## Finding the biaxial strain in the (11-20) plane that gives In3Ni2 (P-3m1) the wanted volume per atom

The task here is to find the biaxial strain in the (11-20) plane at which In3Ni2 (P-3m1) has a volume per atom of 17.30 Å³, allowing 0.02 Å³ either way. The calculations use PBEsol in GPAW 26.7.0. The settings at which I am able to carry out runs are 0, +0.5, +1 and +1.5 %.

A run at 0 % comes first, and it yields 17.24 Å³. My result is too low at this point. Since stretching a crystal usually gives it more volume, the next setting should be +0.5 %. It gives 17.34 Å³. I have to stop here without a setting that works. The target, 17.30 Å³, falls between the results for 0 % and +0.5 %, and these are adjacent settings. The nearer result belongs to +0.5 % (17.34 Å³). Linear interpolation gives about +0.30 % for the target.